### Search among crystals of space group R3m that contain selenium for a given elastic constant C11

Calculations with PET-MAD-S 1.6 in UPET, one candidate at a time, look for an elastic constant C11 of 68.58 GPa within 1.00 GPa among 13 crystals of space group R3m that contain selenium. Earlier calculations give the volume per atom of each candidate:

| candidate | volume per atom (Å³) |
|---|---|
| SnPb3Te2Se2 | 31.8 |
| Ge4TeSe3 | 25.3 |
| Sn4SeS7 | 24.0 |
| Hg5Te3Se2 | 33.2 |
| Mg2Cd4HgSe7 | 28.2 |
| Cd2Hg6Te6SeS | 33.4 |
| GaIn6Te6Se | 29.0 |
| Hg5SeS4 | 26.9 |
| Cd4Hg3Te6Se | 34.4 |
| NaBiSeS | 25.5 |
| Mg3PbTe2Se2 | 25.5 |
| MgGeSeS | 20.6 |
| Hf4SeS7 | 23.5 |

For crystals of space group R3m that contain selenium, earlier results link a larger volume per atom mostly to a lower elastic constant C11. The choice of candidates follows this.

First candidate: Mg3PbTe2Se2, 87.40 GPa. Above the target, so a larger volume per atom is tried next. SnPb3Te2Se2, at 31.8 Å³, gives 68.87 GPa. Close enough to 68.58 GPa, so this is the crystal sought.